Using SevenNet-0 in SevenNet, we look for the biaxial strain in the (001) plane that brings the mean nearest-neighbour distance of Zr4P4C (I4/mmm) to 2.4637 Å, within 0.0010 Å. Keep in mind that the settings are fixed in advance. Only -0.75, 0, +0.75 and +1.5 % can be used.

The first run, at 0 %, gives 2.4607 Å. At this point the value is too low. It is known that stretching a crystal usually moves its atoms apart, so the search moves to +1.5 %. The result there is 2.4732 Å. The target is bracketed by the runs at 0 % and +1.5 %. A run at +0.75 %, in between, gives 2.4660 Å. Neither 0 % nor +0.75 % gives a result within the tolerance, although 2.4637 Å lies between their results and no setting exists between them. Of the two, +0.75 % is closer, with 2.4660 Å. If we draw a straight line between the two results, it meets the target at about +0.42 %.